The task is to find which of 11 crystals that contain gallium has a minimum optical phonon frequency of 88 cm⁻¹, to within 2 cm⁻¹. The minimum optical phonon frequency is calculated for one candidate at a time with PW91 in SIESTA. For each candidate, the mean nearest-neighbour distance from previous calculations is tabulated below.

| candidate | structure | mean nearest-neighbour distance (Å) |
|---|---|---|
| GaH2F | P4/mmm | 1.80 |
| GaInSbP | R3m | 2.53 |
| GaInSbAs | R3m | 2.60 |
| GaInSbP | Pmm2 | 2.58 |
| GaInP2 | P-4m2 | 2.46 |
| YGaN2 | R-3m | 2.29 |
| GaInO3 | P6_3/mmc | 2.03 |
| Ga2SbAs | P-4m2 | 2.58 |
| GaInBiAs | R3m | 2.63 |
| GaN | wurtzite | 1.97 |
| AlGaBiSb | P3m1 | 2.73 |

Earlier results for crystals that contain gallium show that those with a larger mean nearest-neighbour distance mostly have a lower minimum optical phonon frequency. This guides the choice of candidates.

We began with GaInSbP (Pmm2), which gives 55 cm⁻¹. The value falls short of the target. We therefore moved to YGaN2, whose mean nearest-neighbour distance is smaller at 2.29 Å, and obtained 88 cm⁻¹. This is the crystal sought, and the search ends after two runs.